**Finding the biaxial strain in the (0001) plane at which Ga3SbN2 (P3m1) reaches a target density**

For Ga3SbN2 (P3m1), the biaxial strain in the (0001) plane is sought at which the density equals 5.90 g/cm³ to within 0.01 g/cm³. The runs use rev-vdW-DF2 in VASP 6.6.1. Calculations can be done at 0, +0.75, +1.5 and +2.25 % and at no other setting.

A first calculation at 0 % yields 5.98 g/cm³. It is known that stretching a crystal usually lowers its density. With the current value too high, the search continues at +1.5 %, which yields 5.82 g/cm³.

A linear estimate from the last two runs puts the target at about +0.75 %. The nearest available setting, +0.75 %, gives 5.90 g/cm³. The result lies close enough to 5.90 g/cm³, so the search stops after three runs.